Using LDA in GPAW, I looked for the biaxial strain in its plane at which the film height of Bi2S3 (single layer) equals 6.40 Å to within 0.02 Å. I could only run the calculations at -2, -1, 0, +1 and +2 %, so the answer has to come from those settings.

My first run, at 0 %, gives 6.56 Å. Too high, but a single run does not show which way the value moves. A second run at -1 % gives 6.64 Å.

The linear estimate from the last two runs is about +2.0 %. The nearest setting I can use is +2 %, which gives 6.41 Å. This is within the tolerance, so the search is over.